The question here is at which share of Nb replaced by Hf the density of Nb2C (CdI2 type) reaches 9.714 g/cm³, within 0.200 g/cm³. We'll answer it with r2SCAN calculations in the unnamed code. The runs are limited to 0, 33.3, 50, 83.3 and 100 %, with nothing in between.

Our first run is at 50 %, and it comes out at 10.390 g/cm³.

The value is above the target, but one run doesn't tell us which way to move. At 83.3 % we get 11.784 g/cm³.

A linear estimate based on the last two runs says about 34 %. The nearest setting we have is 33.3 %, giving 9.575 g/cm³.

So we're within the tolerance, and that ends the search.